The question was at which strain along [001] under uniaxial stress the Fermi velocity of ZrTaCN (P4/mmm) would come to 8.380 ×10⁵ m/s, with a tolerance of 0.020 ×10⁵ m/s. Calculations with WC in FLEUR MaX-R8.1 were used to answer it. Structural relaxation had been carried out earlier with r2SCAN, and the relaxed structures were used as given. Runs were limited to -0.8, 0, +0.8 and +1.6 %, and the answer was sought among these settings only.

The search began with a run at 0 % and a result of 8.682 ×10⁵ m/s.
This came out too high, but one run alone did not show the direction, so a second run followed at +0.8 %, giving 8.540 ×10⁵ m/s.
From the last two runs, a linear estimate placed the target near +1.70 %. We used the closest available setting, +1.6 %, and obtained 8.369 ×10⁵ m/s.
With this result inside the tolerance, the search was complete after three runs.